Which share of Ga replaced by Al gives Ga2TeS2 (I4_1md) a formation energy of −0.6359 eV/atom? The tolerance is 0.0100 eV/atom. Runs with PET-OMAD-S in UPET settle this. Each run must use one of the settings 0, 25, 50, 75 and 100 %.

A first calculation at 0 % yields −0.5634 eV/atom.

The opening run used the extreme setting at one end. Its value lay above the target. The remaining candidates all lie on one side of it. Of these, 25 % comes next. It yields −0.6362 eV/atom. The tolerance is met. The search is complete after two runs.